At what pressure does the elastic constant C44 of BN (zinc blende) reach 510.46 GPa, to within 2.00 GPa? We answer this with calculations using PBEsol in VASP 6.6.1. We can carry out runs at 0, 5, 10 and 20 GPa and at no other settings.

Our first calculation is made at 5 GPa. It gives 472.92 GPa. The value is too low, but from one run we cannot tell the direction. So we try 10 GPa, which gives 485.57 GPa.

A straight line through the last two runs reaches the target at about 19.8 GPa. The nearest setting available is 20 GPa, which gives 509.43 GPa. This result lies within the tolerance, which completes the search.